Which pressure gives Mo (bcc) the wanted volume per atom

The task is to find the pressure that gives Mo (bcc) a volume per atom of 15.787 Å³ within 0.020 Å³. Each run is a PET-OMat-S calculation in UPET 0.3.1. Only 0, 2, 4, 6 and 8 GPa are available as settings for the runs.

At 8 GPa, the first calculation gives 15.318 Å³. So far the value is too low. The next setting follows from the fact that pressure lowers the volume per atom, which points to 6 GPa. Its result is 15.428 Å³. A straight line through the last two runs reaches the target at about −0.5 GPa. The nearest available setting is 0 GPa, which gives 15.789 Å³. The value is acceptably close to 15.787 Å³, so no further runs are needed.

The runs from the description above, listed in the order they were done:

| pressure (GPa) | volume per atom (Å³) |
|---|---|
| 8 | 15.318 |
| 6 | 15.428 |
| 0 | 15.789 |